Here the question is which of 13 sheets that contain indium gives an ionisation energy of 5.91 eV. A deviation of 0.10 eV is allowed. The ionisation energy is calculated candidate by candidate, using PBE+D3(BJ) in Quantum ESPRESSO 7.5. For each candidate, the mean nearest-neighbour distance has already been calculated. The values are collected below.

```json
[
  {"candidate": "InS", "form": "4 layers", "mean nearest-neighbour distance (Å)": 2.53},
  {"candidate": "InCuP2Se6", "form": "2 layers", "mean nearest-neighbour distance (Å)": 2.28},
  {"candidate": "InCuTe2", "form": "single layer", "mean nearest-neighbour distance (Å)": 2.80},
  {"candidate": "In2Cd2O5", "form": "single layer", "mean nearest-neighbour distance (Å)": 2.24},
  {"candidate": "In4Te2SeS", "form": "single layer", "mean nearest-neighbour distance (Å)": 2.67},
  {"candidate": "InSb2S4Cl", "form": "2 layers", "mean nearest-neighbour distance (Å)": 2.55},
  {"candidate": "InSe", "form": "parallel, Se over Se", "mean nearest-neighbour distance (Å)": 2.66},
  {"candidate": "InClO", "form": "2 layers", "mean nearest-neighbour distance (Å)": 2.28},
  {"candidate": "InTe", "form": "turned 180°, Te over Te", "mean nearest-neighbour distance (Å)": 2.82},
  {"candidate": "InAgCl4", "form": "single layer", "mean nearest-neighbour distance (Å)": 2.56},
  {"candidate": "In4Se3S", "form": "2 layers", "mean nearest-neighbour distance (Å)": 2.61},
  {"candidate": "In2SeS", "form": "single layer", "mean nearest-neighbour distance (Å)": 2.60},
  {"candidate": "InBiSe3", "form": "single layer", "mean nearest-neighbour distance (Å)": 2.77}
]
```

Earlier results for sheets that contain indium show a trend. Those with a larger mean nearest-neighbour distance mostly have a lower ionisation energy. This guides the choice.

The first calculation is for In2SeS. It gives an ionisation energy of 5.61 eV. The result is below the target. A crystal with a smaller mean nearest-neighbour distance is needed. InS has a mean nearest-neighbour distance of 2.53 Å, and it gives 5.87 eV. The value lies within the tolerance. The crystal we wanted has been found.